We look for the crystal among 9 crystals that contain cobalt whose maximum atomic spin moment is 1.86 μB, within 0.10 μB, and calculate the maximum atomic spin moment of one candidate at a time with LDA in GPAW 26.7.0. Before these calculations, the crystal structures had been relaxed with PBE.

Earlier calculations give the density of states near the Fermi level of each candidate, as the table below lists.

| candidate | DOS within 0.2 eV of the Fermi level (states/eV per atom) |
|---|---|
| CoPd (P3m1) | 1.0 |
| TiCoCuPt (P4mm) | 0.5 |
| TiAlCoIr (P4mm) | 0.9 |
| CoNiSi2 (Pmm2) | 0.5 |
| Fe3Co (P4/mmm) | 0.7 |
| FeCo2NiB4 (Pm) | 0.3 |
| FeCo (CsCl type) | 0.9 |
| Co2NiCu (P-6m2) | 1.0 |
| Co2NiRu3 (P4/mmm) | 1.7 |

The search draws on a trend among crystals that contain cobalt: in earlier results, those with a higher density of states near the Fermi level mostly show a larger maximum atomic spin moment. We begin with TiCoCuPt and obtain 0.00 μB. That is too low, so the next candidate has a higher density of states near the Fermi level: CoPd, at 1.0 states/eV per atom. It gives 1.84 μB. The search therefore ends with this crystal, after two runs.